Tuning the uniaxial stress of Ag2O (CdI2 type) by varying the strain along [11-20] under uniaxial stress

At what strain along [11-20] under uniaxial stress does the uniaxial stress of Ag2O (CdI2 type) reach 0.82 GPa, to within 0.09 GPa? We answer this with calculations using PBE in Quantum ESPRESSO 7.5. Calculations are possible at -2, -1, +1 and +2 %, but not at any setting in between.

The first run, at -1 %, gives -0.45 GPa. Our value is too low. It is known that more stretching needs more tensile stress, so the search continues with +2 %. This gives 0.82 GPa. That is within the tolerance, so the search finishes after two runs.